## Finding a target formation energy among crystals that contain cerium

I looked for a crystal with a formation energy of -0.808 eV/atom, within 0.100 eV/atom, among 13 crystals that contain cerium, working through them one at a time with PBEsol in VASP 6.6.1.

For each candidate, the volume per atom is known from earlier calculations. Here they are:

| candidate | volume per atom (Å³) |
|---|---|
| CeLuMgGe2 (Cmmm) | 21.75 |
| CeSnO4 (C2/c) | 12.85 |
| CeFePO (P4/nmm) | 14.28 |
| CeNi2Ge2 (I4/mmm) | 16.04 |
| LiCeBi (half-Heusler) | 25.22 |
| Ce2TiO6 (P-3m1) | 11.78 |
| CeCoO3 (R-3c) | 10.56 |
| CeFeSi (P4/nmm) | 17.45 |
| Ce3ZrO8 (Pm-3m) | 12.53 |
| CeTeO (half-Heusler) | 24.26 |
| CeCdCuO4 (I4mm) | 12.35 |
| Ce2AsO2 (I4/mmm) | 17.81 |
| Ce2HfO6 (Immm) | 12.23 |

In earlier results for crystals that contain cerium, the ones with a larger volume per atom mostly have a higher formation energy too, so I picked candidates with that in mind.

I started with CeFeSi, whose formation energy came out at -0.634 eV/atom. That is too high, so next I took a crystal with a smaller volume per atom: CeNi2Ge2, whose volume per atom is 16.04 Å³. It gave -0.693 eV/atom. A straight line through the last two results puts the target at a volume per atom of about 13.29 Å³. Of the crystals left, CeSnO4 comes nearest, at 12.85 Å³, and it gave -2.572 eV/atom. On a straight line through the previous two points the target falls at a volume per atom of about 15.84 Å³. Taking the nearest candidate left, CeFePO (14.28 Å³), gave -2.071 eV/atom. We have now finished four runs without finding a suitable crystal. Taken together, the search rule and the results suggest a volume per atom somewhere between 14.28 Å³ and 16.04 Å³, with -0.808 eV/atom as the value we were after, but there is no candidate left to try in that range. For reference, the closest value came from CeNi2Ge2, which gave -0.693 eV/atom.